We look for a density of states near the Fermi level of 0.478 states/eV per atom, to within 0.010 states/eV per atom, among 12 crystals that contain tantalum, calculating the candidates one by one with PW91 in Quantum ESPRESSO. The crystal structures had been relaxed with r2SCAN before these calculations.

For every candidate we already know the mean atomic mass, given in the following table.

```
candidate         mean atomic mass (u)
Ta2SiGe (Immm)                     116
ZrTaC2 (P4/mmm)                     74
Ta2AlGe (Immm)                     115
Ta2MoSi6 (C222)                     70
TaW2MoN4 (Amm2)                     88
Ta2WSi6 (C222)                      79
Ta3NbSi4 (Pmmm)                     94
TaW2MoP4 (Amm2)                     96
ZrTaGe2 (P4/mmm)                   104
TaSi (Cmmm)                        105
TiTaRu2 (P4/mmm)                   108
TaBC2 (P3m1)                        54
```

Among crystals that contain tantalum, a higher mean atomic mass has mostly gone together with a higher density of states near the Fermi level in earlier results. This helps us decide which candidate to try.

1. ZrTaC2 goes first, with a density of states near the Fermi level of 0.288 states/eV per atom.
2. Too low, so we move to a higher mean atomic mass and try TaW2MoP4 (96 u). Its result is 0.389 states/eV per atom.
3. A straight line through the last two results puts the target at a mean atomic mass of about 115 u. Of the candidates left, Ta2AlGe comes nearest (115 u), and it gives 0.485 states/eV per atom.

This is the crystal we were looking for, and the search ends here.